Using GPAW with GLLB-SC, several runs were made to find the shear strain between [0001] and [11-20] at which MgSe (wurtzite) has a band gap of 4.996 eV, allowing a difference of 0.007 eV. For the relaxation of the crystal structures, PBEsol was used, a different method from the one behind these values. Only a fixed set of settings is available for the runs, namely 0, +1.8, +3.6 and +5.4 %.

At +5.4 %, the first calculation gives 4.859 eV. Since the first result was too low and it came from the setting at the very end of the range, the search had to move in the only direction left. This led to +3.6 %, which gave 4.923 eV. Following a straight line through the last two points, the target should be reached at about +1.5 %. At +1.8 %, the closest setting available, the result is 4.976 eV. The direction was right, but the step was not large enough, so 0 % is tried next and gives 5.000 eV. This meets the target of 4.996 eV within the tolerance, and the search ends.